The aim is to find the share of Sb replaced by As that brings the volume per atom of FeSbS (P2_1/c) to 16.3 Å³, with a tolerance of 0.1 Å³. Runs were done with PET-OMat-S in UPET. Only a fixed set of settings can be used for the runs, namely 0, 25, 50, 75 and 100 %.

A first calculation was made at 25 %, giving 16.1 Å³. Because the value lies below the target and the direction is unknown after one run, a run at 75 % followed. It gives 15.0 Å³.

As the last step moved away from the target, a run at 0 % on the opposite side was made. It yields 16.6 Å³. Neither 0 % nor 25 % gives a result within tolerance, although the target of 16.3 Å³ lies between them and no setting exists in between. The nearer of the two is 25 %, at 16.1 Å³. Interpolating linearly, the target would be reached at about 15 %.